# Locating the strain along [111] under uniaxial stress that yields a desired density for HfN (rock salt)

We determine the strain along [111] under uniaxial stress at which HfN (rock salt) attains a density of 13.931 g/cm³ to within 0.006 g/cm³, using PBEsol in the unnamed plane-wave code. The accessible settings are restricted to -0.8, 0, +0.8 and +1.6 %.

A first calculation at 0 % returns 14.015 g/cm³. The value obtained so far is too high. It is known that stretching a crystal usually lowers its density, so the search moves to +0.8 % and obtains 13.975 g/cm³. A linear estimate from the last two points places the target near +1.68 %. We run the closest setting, +1.6 %, and obtain 13.935 g/cm³. The result is close enough to the target of 13.931 g/cm³, so no further runs are needed.

Below, the runs appear in the order in which they were made.

| strain (%) | density (g/cm³) |
|---|---|
| 0 | 14.015 |
| 0.8 | 13.975 |
| 1.6 | 13.935 |